**Finding the biaxial strain in the (001) plane that gives Sr3NbGaO7 (I4mm) a chosen minimum direct gap**

Sought: the biaxial strain in the (001) plane at which Sr3NbGaO7 (I4mm) has a minimum direct gap of 1.184 eV, within 0.020 eV. Calculations with LDA in SIESTA. Prior structure relaxation: PBEsol. Of all settings, only -2, -1, 0, +1 and +2 % can be used for runs.

At 0 %: 0.947 eV. Too low. One run does not show which way to go, so a second run at -1 %: 1.070 eV.

By a straight line through the last two runs, the target lies at about -1.9 %. Run at -2 %, the nearest available: 1.194 eV. That matches 1.184 eV within tolerance, and the search stops here, after three runs.

All runs, in the order made:

```
strain (%),minimum direct gap (eV)
0,0.947
-1,1.070
-2,1.194
```